Finding the share of S replaced by Te that gives CdHgSeS (R3m) a chosen mean nearest-neighbour distance

The aim is to find the share of S replaced by Te at which the mean nearest-neighbour distance of CdHgSeS (R3m) reaches 2.611 Å, within 0.006 Å. Calculations with PET-OMAD-S in UPET 0.3.1 answer this. The available runs cover the settings 0, 25, 50, 75 and 100 %. No other setting can be run.

The search begins at 100 %, which gives 2.684 Å. The first run was made at an extreme setting. Its result was too high. This left only the settings on one side as candidates. The next choice was 50 %, which gave 2.613 Å. This value is within the tolerance. The search ends after two runs.